This search looked for a crystal among 10 crystals of three elements whose density came to 6.4 g/cm³ within 0.2 g/cm³, calculating each candidate in turn with SevenNet-l3i5 in SevenNet 0.13.0.

The candidates and their known values of mean atomic mass were as follows.

\begin{tabular}{lr}
\hline
candidate & mean atomic mass (u) \\
\hline
Cr3NiSb4 (P-3m1) & 88 \\
YGaN2 (P3m1) & 47 \\
Fe5Co3Ni2 (Cmmm) & 57 \\
Mg4ZnO5 (I4/mmm) & 24 \\
LaNbO4 (Pmc2\_1) & 49 \\
Ta3Nb2C5 (Cm) & 79 \\
NaLaPd10 (P6/mmm) & 102 \\
Si4SnC5 (P3m1) & 29 \\
Ca5S4O (I4/mmm) & 34 \\
AlCo6Mo (P-6m2) & 60 \\
\hline
\end{tabular}

Earlier results for crystals of three elements had shown that those with a higher mean atomic mass mostly had a higher density. This guided the choice of candidates. The first candidate, Mg4ZnO5, gave a density of 4.1 g/cm³. Since the value was below the target, the search moved to a higher mean atomic mass with YGaN2, at 47 u, which gave 5.1 g/cm³. A linear estimate from the last two results placed the target near a mean atomic mass of 77 u. The closest remaining candidate was Ta3Nb2C5, at 79 u, which gave 11.2 g/cm³. The linear estimate from the last two results pointed to a mean atomic mass of about 54 u, and Fe5Co3Ni2, whose mean atomic mass was 57 u, came closest of the remaining crystals. It gave 8.5 g/cm³. This was too high, so a crystal with a lower mean atomic mass came next: LaNbO4, with 49 u. It gave 5.8 g/cm³. After five runs, the search was closed with no crystal found. The guiding rule and the earlier results placed the mean atomic mass of the wanted crystal between 49 u and 57 u. No candidate left to try lay in this interval. The nearest value obtained was 5.8 g/cm³, for LaNbO4.